# Biaxial strain in the (0001) plane as a route to a target density in Sc4AlN5 (R-3m)

To find the biaxial strain in the (0001) plane that brings the density of Sc4AlN5 (R-3m) to 4.286 g/cm³ within 0.010 g/cm³, runs with PBE in VASP 6.6.1 are made at several settings. Runs could be performed at -3.6, -2.4, -1.2 and 0 % and at no other settings.

A first calculation at −2.4 % gives 4.376 g/cm³. Here the value was too high, and stretching a crystal usually lowers its density. The next setting chosen on that basis was 0 %, giving 4.209 g/cm³. Drawing a straight line through the last two results puts the target near −1.1 %, so the next run is at −1.2 %, the closest setting available. It gives 4.291 g/cm³. The result falls within the tolerance, which concluded the search.